# Which strain along [001] under uniaxial stress gives AlIn3P4 (Cm) the volume per atom we want

At what strain along [001] under uniaxial stress does AlIn3P4 (Cm) reach a volume per atom of 24.52 Å³, to within 0.01 Å³? I run PBE calculations in GPAW 26.7.0 to answer that. Keep in mind that the setup allows -2.4, -1.6, -0.8 and 0 % and nothing else.

At 0 %, the first run comes out at 24.80 Å³. So far the value comes out too high. I choose −1.6 % next because stretching a crystal usually gives it more volume, and it gives 24.62 Å³. The linear estimate from the last two runs puts the target at about −2.49 %. At −2.4 %, the closest setting I can use, the value is 24.52 Å³. It falls within the tolerance, which ends the search after three runs.